# Finding the strain along [0001] under uniaxial stress that gave SrGaSnH (P3m1) a set band gap

The question was at which strain along [0001] under uniaxial stress the band gap of SrGaSnH (P3m1) came to 0.48 eV, within 0.01 eV. This was answered by PBE+D3 calculations in SIESTA. Settings available for the runs: 0, +1.5, +3 and +4.5 %. Nothing in between could be run.

Started at +4.5 %. Result: 0.35 eV. The result of the first run, made at an end of the range of settings, was too low. That left only the settings on one side. +1.5 % was tried next and gave 0.45 eV. From a straight line through the last two points, the target lay at about +0.6 %. At 0 %, the nearest available setting, the result was 0.48 eV. The result lay within the tolerance, so the search stopped there.

Each run described above is listed here in the order it was done.

| strain (%) | band gap (eV) |
|---|---|
| 4.5 | 0.35 |
| 1.5 | 0.45 |
| 0 | 0.48 |